We want to find, among 12 crystals that contain zinc, a crystal with a bulk modulus of 56.60 GPa, allowing 6.00 GPa either way. The bulk modulus is calculated one candidate after another with SevenNet-l3i5+D3(BJ) in SevenNet. For each candidate, the formation energy has been calculated before, and we gather these values in the table below.

| candidate | formation energy (eV/atom) |
|---|---|
| ZnHgSeS (R3m) | -0.4254 |
| HfZn2PbO6 (R3) | -1.8827 |
| ZnGaTlO4 (R3m) | -1.3580 |
| ZnInTlO4 (R3m) | -1.2199 |
| HfZn2GeO6 (R3) | -2.1326 |
| Mg3Ti2ZnSi2O12 (P1) | -2.7409 |
| ZnHgTeSe (R3m) | -0.3138 |
| HfZn2SiO6 (R3) | -2.4061 |
| Mg3ZnF8 (Immm) | -3.2986 |
| ZnAlTlO4 (R3m) | -1.7291 |
| Zn2PBr (P3m1) | -0.4210 |
| MgZnSe2 (P3m1) | -0.9259 |

For crystals that contain zinc, earlier results indicate that formation energy and bulk modulus mostly run against each other. A higher formation energy tends to mean a smaller value of bulk modulus, and we let this steer the search. We start with ZnHgTeSe, for which the calculation gives 48.07 GPa. Since the result is too low, we choose ZnHgSeS, whose formation energy of -0.4254 eV/atom is lower. The calculation gives 55.87 GPa. This crystal is therefore the one we were looking for.